# A target substitution energy among point defects in crystals that contain arsenic

Task: among 11 point defects in crystals that contain arsenic, find one whose substitution energy is 0.527 eV, within 0.090 eV. Candidates are computed one after another. We use PBE in VASP.

The change in volume per atom of every candidate is known from earlier calculations. It is shown below.

\begin{tabular}{lrrr}
\hline
candidate & crystal structure & defect & change in volume (\%) \\
\hline
Ga3SbAs2 & P3m1 & S-doped, cell of 36 atoms & -0.9 \\
Al2AsP & P3m1 & Se-doped, +1.2\% biaxial strain in the (0001) plane, cell of 36 atoms & -0.2 \\
BaFeCoAs2 & I-4m2 & Mo-doped, cell of 25 atoms & 2.1 \\
GaIn3As4 & R3m & Pb-doped, cell of 32 atoms & 2.6 \\
Ga6AsN5 & P31m & Pb-doped, cell of 36 atoms & 3.3 \\
Ga2InAsP2 & I-4m2 & Ge-doped, cell of 30 atoms & 0.2 \\
Al7As6P & Imm2 & Cd-doped, cell of 28 atoms & 1.5 \\
Al3B2As3P2 & R3m & O-doped, cell of 30 atoms & -4.1 \\
Al3InSb2AsP & Pmm2 & S-doped, cell of 32 atoms & -0.2 \\
Al4SbAsP2 & R3m & Si-doped, cell of 32 atoms & -2.0 \\
Be2SiGeAs4 & I-4 & Al-doped, cell of 40 atoms & 0.4 \\
\hline
\end{tabular}

The choice rests on earlier results for point defects in crystals that contain arsenic. There, a larger change in volume per atom mostly comes with a higher substitution energy. The first candidate is Pb-doped Ga6AsN5. Its substitution energy comes out as 2.911 eV. This is too high. So a crystal with a smaller change in volume per atom comes next. That is S-doped Ga3SbAs2, with a change in volume per atom of -0.9 %. It gives -0.568 eV. The last two results define a straight line. It reaches the target at a change in volume per atom of roughly 0.4 %. The nearest candidate left is Al-doped Be2SiGeAs4, at 0.4 %, which gives -0.066 eV. A straight line through the last two results puts the target at a change in volume per atom of about 1.9 %. Among those left, Mo-doped BaFeCoAs2 comes nearest, at 2.1 %. It gives 0.294 eV. The linear estimate from the last two results is a change in volume per atom of about 3.2 %. The closest remaining candidate is Pb-doped GaIn3As4, with 2.6 %. Its result is 0.942 eV. Conclusion: the search finds no crystal. The target is 0.527 eV. By the results and the search rule, this requires a change in volume per atom between 2.1 % and 2.6 %. No untried candidate has a change in volume per atom in that range. Mo-doped BaFeCoAs2 came closest, with 0.294 eV.